Search for the biaxial strain in its plane at which ZrSeS (single layer) reaches a set mean nearest-neighbour distance

The question is at which biaxial strain in its plane the mean nearest-neighbour distance of ZrSeS (single layer) reaches 2.597 Å, within 0.001 Å. I answer it with PBEsol calculations in VASP 6.6.1. I can run the calculations only at the following settings: 0, +1, +2 and +3 %.

I begin with a run at 0 % and obtain 2.590 Å.

The last run left the value too low. Given that stretching a crystal usually moves its atoms apart, the next setting should be +1 %. With it I get 2.597 Å.

This is within the tolerance, so I stop here.